This search runs through 14 films with (100) faces one at a time, calculating the electron affinity with PBE+D3(BJ) in CP2K 2026.2, until one gives 4.846 eV within 0.100 eV. The structures used here come from a prior relaxation with PBE. The table lists the band gap of every candidate, taken from earlier calculations.

```
candidate        crystal structure                    film  band gap (eV)
BaCdSbF(100)                P4/nmm                   4.6 Å          0.690
LaLuS3(100)                 P2_1/m                  20.6 Å          1.965
LaLuO3(100)                   Pnma                   9.0 Å          2.995
Mg2ZnO3(100)                  C2/m                  12.8 Å          2.404
Cs2TeC2SN2(100)                  –  8 Å, Te at the surface          3.575
Al2InAs2P(100)                Imm2                   6.1 Å          0.455
ZnSnN2(100)                 Pca2_1                   8.9 Å          0.170
ZnGeN2(100)                 Pna2_1                   5.5 Å          1.482
Cs2C2SN2O(100)                   –   8 Å, O at the surface          4.145
AlIn4P5(100)                   I-4                  18.5 Å          1.010
Cu2GeSe3(100)                 Imm2                   4.0 Å          0.654
Zn5TeSe2S2(100)              I-4m2                   8.1 Å          1.487
Na4AgCl5(100)                 Immm                   6.0 Å          1.469
GaInN2(100)                 Pmn2_1                   8.5 Å          0.736
```

The choice of the next candidate follows a trend from earlier results for films with (100) faces: where the band gap is larger, the electron affinity is mostly smaller. The search starts with Zn5TeSe2S2(100), which gives 3.789 eV. Below target, so the next candidate is Al2InAs2P(100), with a smaller band gap of 0.455 eV. It gives 4.906 eV. The crystal meets the criterion, so no further candidate is needed. Total: two runs.